## Control of maximum zone-centre phonon frequency without LO shift in AuSn (NiAs type) by strain along [0001] under uniaxial stress

At what strain along [0001] under uniaxial stress does the maximum zone-centre phonon frequency without LO shift of AuSn (NiAs type) reach 154 cm⁻¹, within 1 cm⁻¹? Calculations with PET-MAD-S 1.6 in UPET are used to answer this. Calculations are available only at -1, -0.5, 0, +0.5 and +1 %.

At 0 %, the first run yields 160 cm⁻¹. The value is above the target. Since a single run gives no direction, a second run follows at +1 %, with 153 cm⁻¹. This meets the target of 154 cm⁻¹ within the tolerance, and no further runs are needed.